**The biaxial strain in the (001) plane required for a chosen maximum zone-centre phonon frequency without LO shift in ZrHfO4 (Pc)**

The task is to find the biaxial strain in the (001) plane that puts the maximum zone-centre phonon frequency without LO shift of ZrHfO4 (Pc) at 718.48 cm⁻¹, with a tolerance of 1.00 cm⁻¹. We calculate with PBEsol, using the unnamed code. The available settings are -2.4, -1.6, -0.8 and 0 %. There are no runs at any other setting.

At −2.4 %, the result is 743.57 cm⁻¹.

We started at one end of the settings and landed too high. So the search continues on the only side left, with −0.8 %, giving 728.34 cm⁻¹.

A straight line through the last two runs reaches the target at about +0.24 %. The nearest available setting is 0 %, which gives 719.17 cm⁻¹.

That is within the tolerance, so the search stops here.